For MoSeS (P6_3mc), I determine with LDA calculations in SIESTA the biaxial strain in the (0001) plane at which the minimum direct gap comes to 1.399 eV within 0.010 eV. For this question I was limited to 0, +0.75, +1.5 and +2.25 %.

I begin at 0 %, where I find 1.629 eV.

My first result, obtained at one limit of the settings, exceeded the target. With only one direction left to explore, I ran +0.75 % next and obtained 1.549 eV.

The last two runs, joined by a straight line, put the target at roughly +2.16 %. At +2.25 %, the nearest available setting, I find 1.400 eV.

This is close enough to 1.399 eV to meet the tolerance, and I stopped there.

For completeness, I list every run in the sequence in which it was carried out.

```
strain (%)  minimum direct gap (eV)
0                             1.629
0.75                          1.549
2.25                          1.400
```